### Finding a crystal with a set volume per atom among crystals that contain gallium

We search 11 crystals that contain gallium for a volume per atom of 10.888 Å³ within 0.600 Å³, calculating each candidate separately with HSE06 in the unnamed code.

Each candidate comes with a known mean atomic mass, listed below.

```json
[
  {"candidate": "AlGaCu2O4", "structure": "R-3m", "mean atomic mass (u)": 36.0},
  {"candidate": "Al5Ga3Sb4As4", "structure": "Cm", "mean atomic mass (u)": 70.7},
  {"candidate": "Ga2AsP", "structure": "P2_1/m", "mean atomic mass (u)": 61.3},
  {"candidate": "ZnGaN2", "structure": "P-4m2", "mean atomic mass (u)": 40.8},
  {"candidate": "Ca2GaAgSe4", "structure": "I-42m", "mean atomic mass (u)": 71.7},
  {"candidate": "V2Ga", "structure": "I4/mmm", "mean atomic mass (u)": 57.2},
  {"candidate": "ScGa2InO6", "structure": "Imm2", "mean atomic mass (u)": 39.5},
  {"candidate": "GaAuS2", "structure": "I-42d", "mean atomic mass (u)": 82.7},
  {"candidate": "GaN", "structure": "P4_2/mnm", "mean atomic mass (u)": 41.9},
  {"candidate": "Nb2GaC", "structure": "R3m", "mean atomic mass (u)": 66.9},
  {"candidate": "Ga4GeSb2Se", "structure": "I-42m", "mean atomic mass (u)": 84.3}
]
```

In earlier results, crystals that contain gallium whose mean atomic mass is higher mostly show a volume per atom that is larger. The choice of candidates relies on this.

For Nb2GaC, the first candidate, the calculation yields 14.250 Å³. That is too high, so the next candidate has a lower mean atomic mass: V2Ga, at 57.2 u. It gives 13.624 Å³. Too high, so we choose GaN, whose mean atomic mass is lower at 41.9 u. Its result is 11.898 Å³. To bring the value down, the next candidate is ScGa2InO6, with a lower mean atomic mass of 39.5 u. It gives 11.250 Å³. With 11.250 Å³, ScGa2InO6 meets the target of 10.888 Å³. The search takes four runs.